### Finding a target volume per atom for BaCaTiO4 (I4mm) by varying the biaxial strain in the (100) plane

Using rigid-ion Morse in LAMMPS 22 Jul 2025, we calculate the volume per atom of BaCaTiO4 (I4mm) at several settings of the biaxial strain in the (100) plane, looking for the one that gives 14.25 Å³ within 0.02 Å³. Runs are available at -0.8, 0, +0.8 and +1.6 % and at no other settings.

The first run, at 0 %, gives 13.96 Å³. Our current value is too low. Because stretching a crystal usually gives it more volume, the next run uses +0.8 %, and the result is 14.09 Å³.

A straight line through the last two runs reaches the target at about +1.78 %. The nearest available setting is +1.6 %, which gives 14.24 Å³. That is within the tolerance, and no further runs are needed.